## Solution: choosing among crystals that contain carbon by elastic constant C44

Using PBE in GPAW, we calculate the elastic constant C44 of 12 crystals that contain carbon one by one until we find an elastic constant C44 of 132.3 GPa within 6.0 GPa.

Previous calculations have already given the formation energy of all candidates, summarised below.

| candidate | structure | formation energy (eV/atom) |
|---|---|---|
| ZrAlC2 | P4/mmm | -0.025 |
| MoSi3C4 | P3m1 | 0.020 |
| GeC | zinc blende | 0.377 |
| Ga2CS | P3m1 | -0.033 |
| Ti4C3N | Pm-3m | -1.120 |
| MoC | rock salt | 0.093 |
| Si5SnC6 | P31m | -0.045 |
| Ge3C | P-4m2 | 0.534 |
| NbTlC2 | P6_3mc | 0.802 |
| SiSnC2 | P3m1 | 0.422 |
| MoSiC2 | P6_3mc | 0.287 |
| SnC | wurtzite | 0.737 |

Previous results for crystals that contain carbon indicate that the elastic constant C44 is mostly lower when the formation energy is higher. That helps us choose among the candidates.

The first calculation, for MoSi3C4, gives 107.7 GPa.

With the value too low, the next choice is Si5SnC6, which has a lower formation energy of -0.045 eV/atom and gives 131.8 GPa.

The search ends here, since this is the crystal we wanted.